## The strain along [010] under uniaxial stress at which FeCo3 (Pmmm) reaches a target transverse strain

We ask at which strain along [010] under uniaxial stress the transverse strain of FeCo3 (Pmmm) reaches 0.650 %, within 0.100 %. We answer this with PET-OMat-S calculations in UPET. Calculations are available only at -2, -1, +1 and +2 %.

The initial setting is -1 %. It yields 0.385 %.

The current result is too low. It is known that a crystal that is stretched in one direction usually shrinks across it. This points to -2 %, which yields 0.861 %. Between -2 % and -1 %, two neighbouring settings, the result passes the target of 0.650 %. Both results lie outside the tolerance. With 0.861 %, -2 % is the closer of the two. The target would be reached at roughly -1.6 % on a straight line.